The aim here is to find, among 9 crystals that contain indium, one with a Young's modulus of 103 GPa to within 7 GPa. Each candidate is calculated in turn using PET-OMAD-S in UPET 0.3.1. Earlier calculations give the formation energy of each candidate, as listed below.

| candidate | structure | formation energy (eV/atom) |
|---|---|---|
| YSc4Al4InN10 | P-1 | -1.44 |
| Lu3InC | Pm-3m | -0.57 |
| GaIn5As3P3 | Cm | -0.21 |
| AlIn2SbAs2 | Imm2 | -0.18 |
| Zr2Al3In3 | P-4m2 | -0.33 |
| AlGaInSb3 | P3m1 | -0.09 |
| GaInP2 | R3m | -0.27 |
| Sc2GaIn2N5 | R-3m | -0.77 |
| AlIn2Sb2P | P3m1 | -0.10 |

The choice is guided by earlier results for crystals that contain indium: those whose formation energy is higher mostly have a Young's modulus that is lower.

Our first calculation, for YSc4Al4InN10, yields 330 GPa.

The last result is too high, which points to a crystal with a higher formation energy. For Zr2Al3In3, with -0.33 eV/atom, we get 100 GPa.

The result of 100 GPa for Zr2Al3In3 is close enough to 103 GPa, so we stop here after two runs.